Identifying sheets that contain bromine with a target effective electron mass

The aim is to identify, from 8 sheets that contain bromine, a crystal whose effective electron mass equals 0.56 mₑ with a tolerance of 0.01 mₑ. Candidates are calculated one after another with r2SCAN in VASP 6.6.1. For each candidate, the minimum direct gap is already available from earlier calculations and is reported below.

```
candidate	minimum direct gap (eV)
Mg2IBr3	4.23
PbBrF	3.94
HgBr2	2.52
Mg2Br3Cl	4.29
In2BrCl	2.86
PbBr2	3.62
Mg2Br3F	3.06
InBr3	3.60
```

Earlier results for sheets that contain bromine indicate that those with a larger minimum direct gap mostly have a smaller effective electron mass, and this trend guides the choice of candidates. The search starts with In2BrCl, yielding 0.38 mₑ. The result is below the target, so HgBr2, with a smaller minimum direct gap of 2.52 eV, is calculated next and gives 0.56 mₑ. The result agrees with 0.56 mₑ within the tolerance, so this crystal is the one sought.